Screening of crystals that contain zirconium for a wanted formation energy

Calculations with PBEsol in GPAW are made for one candidate at a time, to find which of 9 crystals that contain zirconium has a formation energy of -0.4281 eV/atom within 0.1000 eV/atom. The table below lists the mean nearest-neighbour distance of the candidates as known from earlier calculations.

```json
[
  {"candidate": "ZrHfO4", "structure": "P2_1/m", "mean nearest-neighbour distance (Å)": 2.0705},
  {"candidate": "BaZrIn6", "structure": "P4/mmm", "mean nearest-neighbour distance (Å)": 3.1842},
  {"candidate": "Zr2HfSnO8", "structure": "I-4", "mean nearest-neighbour distance (Å)": 2.0322},
  {"candidate": "ZrSnO4", "structure": "C2", "mean nearest-neighbour distance (Å)": 1.9368},
  {"candidate": "Zr3TiSe8", "structure": "Pmm2", "mean nearest-neighbour distance (Å)": 2.5522},
  {"candidate": "Zr3P2S3", "structure": "P-62m", "mean nearest-neighbour distance (Å)": 2.5526},
  {"candidate": "Zr2CN", "structure": "R3m", "mean nearest-neighbour distance (Å)": 2.1444},
  {"candidate": "ZrHf2C3", "structure": "P-3m1", "mean nearest-neighbour distance (Å)": 2.3139},
  {"candidate": "Zr2SnPbO6", "structure": "P4/mmm", "mean nearest-neighbour distance (Å)": 2.2325}
]
```

For crystals that contain zirconium, a larger mean nearest-neighbour distance has mostly been found together with a higher formation energy. The next candidate is chosen on this basis.

The search starts with Zr2SnPbO6, giving -2.4420 eV/atom.

Too low a value is obtained, so the search moves to a larger mean nearest-neighbour distance. For BaZrIn6, with 3.1842 Å, the result is -0.2713 eV/atom.

This is too high, so a crystal with a smaller mean nearest-neighbour distance is taken next: Zr3P2S3, with 2.5526 Å. It gives -1.2700 eV/atom.

The search was stopped after three runs. A mean nearest-neighbour distance between 2.5526 Å and 3.1842 Å is indicated for the wanted crystal, but none of the remaining candidates lies in that interval. The nearest value, -0.2713 eV/atom, was found for BaZrIn6.